Goal: find the pressure at which CoW2B2 (Immm) has a mean nearest-neighbour distance of 2.093 Å (±0.001 Å). All runs used PBEsol in VASP 6.6.1. Runs are only available at 0, 2, 4 and 6 GPa.

A first run at 2 GPa gives 2.089 Å. The value is too low, and since pressure usually brings the atoms closer together, the next run uses 0 GPa. It gives 2.093 Å. 2.093 Å at 0 GPa is close enough to 2.093 Å. That took two runs.